## Which number of layers gives CaH2O2 (P-3m1) the wanted electron affinity

Search log for CaH2O2 (P-3m1): which number of layers gives an electron affinity of 0.874 eV, with a tolerance of 0.003 eV? Each point is an HSE06@PBE calculation in GPAW 26.7.0. Relaxation of the structures was done separately, with PBE+D3(BJ), ahead of these runs. Only 1, 2, 3 and 4 layers are available as settings for the runs.

First run at 2 layers: 0.901 eV. Above target so far. To find out which way to go, the next run is at 1 layer and gives 0.990 eV. Since the value moved the wrong way, 3 layers, on the other side, is tried next and gives 0.873 eV. That is within tolerance, so the search stops here.